Suppose we need the band gap of MgAl2O4 (spinel) to be 7.059 eV, to within 0.010 eV. At which strain along [111] under uniaxial stress does that happen? Calculations with HSE06 in VASP can tell us. The structures used here were relaxed beforehand with a different method, r2SCAN. Keep in mind that runs can only be done at the following settings: -1.2, 0, +1.2 and +2.4 %.

Our first try is at +2.4 %, and it gives 6.932 eV. Because we started at an extreme setting and the result was too low, there is only one direction left to go. Next comes +1.2 %, which gives 7.063 eV. Since this lies within the tolerance, no further runs are needed.